Which of the crystals of space group C2 that contain selenium has the wanted band gap

Among 9 crystals of space group C2 that contain selenium, we look for a band gap of 0.646 eV, within 0.080 eV. Calculations with PBEsol in VASP test the candidates one after another. The table lists the known mean atomic mass of each candidate:

```
candidate       mean atomic mass (u)
Ti2FeSeS2                         49
Zr2Zn2Cu3AgSe8                    78
Sn2SeS3                           69
InPSe2S2                          61
Si2SeS3                           39
CdHg2Se3                         125
Ge2SeS3                           53
Cd2CuAg3Sn2Se8                    93
Ge2Se3S                           69
```

Earlier results for crystals of space group C2 that contain selenium show a trend. Those with a higher mean atomic mass mostly have a smaller band gap. This guides the choice.

We start with InPSe2S2. The result is 1.622 eV.

That is too high. So a crystal with a higher mean atomic mass comes next: Cd2CuAg3Sn2Se8, whose mean atomic mass is 93 u. It gives 0.000 eV.

A straight line through the last two results puts the target at a mean atomic mass of about 80 u. Of those left, Zr2Zn2Cu3AgSe8 comes nearest, at 78 u. It gives 0.717 eV.

The result matches 0.646 eV within the tolerance. The search among the crystals stops here.